A target mean nearest-neighbour distance of 2.566 Å, with a tolerance of 0.001 Å, is set for Cd2SeS (P-4m2). The required strain along [001] under uniaxial stress is located by calculations with Stillinger-Weber in LAMMPS. Runs are restricted to -1, 0, +1 and +2 %.

The first run, at 0 %, gives 2.559 Å. The value obtained so far is too low. Since stretching a crystal usually moves its atoms apart, +1 % was run next, and 2.562 Å was obtained. A linear estimate from the last two runs places the target at about +2.3 %. The run is made at +2 %, the nearest available setting, and gives 2.566 Å. With this, 2.566 Å is reached within the tolerance, and no further setting is tried.

The runs described above are collected in the following table in chronological order.

| strain (%) | mean nearest-neighbour distance (Å) |
|---|---|
| 0 | 2.559 |
| 1 | 2.562 |
| 2 | 2.566 |